Target: a mean nearest-neighbour distance of 2.8493 Å for SnPb2S3 (I4/mmm), within 0.0030 Å. Variable: strain along [001] under uniaxial stress. Method: PET-OMAD-S in UPET. The calculations can be done at -1.5, -0.75, 0, +0.75 and +1.5 % and at no other setting.

A first calculation at 0 % yields 2.8902 Å. Because stretching a crystal usually moves its atoms apart and the current value is too high, the next setting to try is -1.5 %. This yields 2.8502 Å. This lies within the tolerance. The search ends.